The aim is to find the biaxial strain in the (0001) plane that gives GaAlN2 (P3m1) a volume per atom of 11.21 Å³, to within 0.02 Å³. Runs with rSCAN in GPAW 26.7.0 settle the question. Runs are available only at the following settings: 0, +1, +2 and +3 %.

A first run at +3 % yields 11.53 Å³. The value so far is too high. Since stretching a crystal usually gives it more volume, the next setting to try is +2 %, and it gives 11.38 Å³. A linear estimate from the last two runs points to about +0.9 %. The run is made at +1 %, the nearest available setting, and yields 11.21 Å³. That is within the tolerance, so the search ends here.